Consider PdPtSiGe (P2_1/m). Calculations with CHGNet 0.3.0 in the chgnet package are used to find the biaxial strain in the (100) plane at which its mean nearest-neighbour distance equals 2.473 Å, to within 0.001 Å. We are restricted to the settings -1, -0.5, 0, +0.5 and +1 %, and no other runs can be performed.

We begin at −0.5 % and obtain 2.469 Å.

So far the value is too low. Since stretching a crystal usually moves its atoms apart, the next setting should lie on the side that corrects this, and we therefore try +0.5 %, which gives 2.474 Å. The result is within the tolerance of the target, so we stop here, having made two runs.